Which of 16 lead-doped crystals has a substitution energy of 5.93 eV, within 0.30 eV? We calculate the substitution energy one candidate at a time with PET-OMat-S+D3(BJ) in UPET.

The following table gives the change in volume per atom of the candidates, taken from earlier calculations.

| candidate | crystal structure | defect | change in volume (%) |
|---|---|---|---|
| AuBr | P4_2/ncm | Pb-doped, −1.6% biaxial strain in the (001) plane, cell of 32 atoms | 2.10 |
| Ba2AgAuBi2 | P-6m2 | Pb-doped, cell of 24 atoms | 2.17 |
| Ga3InTe4 | P3m1 | Pb-doped, cell of 32 atoms | 1.66 |
| BiSb3Te3Se3 | P1 | Pb-doped, cell of 30 atoms | −0.05 |
| SbI3 | R-3 | Pb-doped, −0.5% biaxial strain in the (0001) plane, cell of 32 atoms | 0.42 |
| Al2Ga3In3As8 | P3m1 | Pb-doped, cell of 48 atoms | 1.54 |
| GaInS3 | R3c | Pb-doped, cell of 40 atoms | 3.46 |
| ScInSi2O7 | C2 | Pb-doped, cell of 44 atoms | 1.62 |
| AlInP2 | Cm | Pb-doped, cell of 32 atoms | 2.16 |
| Sr2NbAlO6 | Fm-3m | Pb-doped, cell of 40 atoms | 4.35 |
| BiSe | P-3m1 | Pb-doped, cell of 36 atoms | −0.31 |
| Al2GaInP4 | Pm | Pb-doped, cell of 32 atoms | 0.53 |
| Al2GaB3P3N3 | P-62m | Pb-doped, cell of 36 atoms | 1.94 |
| Sb2Te2Se | R-3m | Pb-doped, cell of 35 atoms | −0.29 |
| GaInAsP | P3m1 | Pb-doped, cell of 36 atoms | 0.92 |
| Al3In2Sb5 | R3m | Pb-doped, cell of 30 atoms | 2.38 |

We choose candidates using a trend from earlier results for lead-doped crystals: where the change in volume per atom is larger, the substitution energy is mostly higher.

The first candidate is Pb-doped Al3In2Sb5, and its substitution energy comes out as 0.82 eV.

We need a higher result, so we take Pb-doped Sr2NbAlO6, with a larger change in volume per atom of 4.35 %. The calculation gives 7.95 eV.

Fitting a straight line to the last two results gives about 3.79 % for the change in volume per atom. The closest candidate left is Pb-doped GaInS3 (3.46 %), which yields 1.23 eV.

After three runs, no remaining candidate has a change in volume per atom between 3.46 % and 4.35 %, which is where the results and the search rule put the wanted crystal. The closest result comes from Pb-doped Sr2NbAlO6, with 7.95 eV.